We search 13 crystals that contain tungsten for a mean nearest-neighbour distance of 2.173 Å, within 0.030 Å, running PBE in VASP for one candidate at a time. The mean atomic mass of each candidate is already known and listed below:

| candidate | structure | mean atomic mass (u) |
|---|---|---|
| Ta3WC4 | C2/m | 97 |
| TiVWN3 | P3m1 | 54 |
| CoW4P | P4/mcc | 138 |
| Ru11W | R32 | 108 |
| TiNiRuW | F-43m | 98 |
| TaAlW4Mo2 | P4/mmm | 142 |
| TiW | Cmmm | 116 |
| TiW6 | Fmmm | 164 |
| Ni2CuW | Heusler | 91 |
| WSeO2 | P4/mmm | 74 |
| TaWCN | Cm | 98 |
| ReW2O9 | Cmmm | 58 |
| WSe3 | P4/ncc | 105 |

For crystals that contain tungsten, earlier results show that the mean nearest-neighbour distance is mostly larger where the mean atomic mass is higher. We let this guide the search.

For Ru11W, the first crystal calculated, the mean nearest-neighbour distance is 2.653 Å. The value is above the target. A lower mean atomic mass is therefore sought, and ReW2O9 (58 u) is calculated next, giving 1.905 Å. A straight line through the last two results puts the target at a mean atomic mass of about 76 u. Of the remaining candidates, WSeO2 comes closest, with 74 u, and gives 2.062 Å. From the last two results, a linear estimate places the target at a mean atomic mass of about 85 u. Among the candidates left, Ni2CuW with 91 u is nearest. It gives 2.519 Å. The search ends here without a match. Going by the results so far and the rule that guided the search, the crystal we want should have a mean atomic mass between 74 u and 91 u, but none of the untried candidates falls in that range. The closest result came from WSeO2, at 2.062 Å.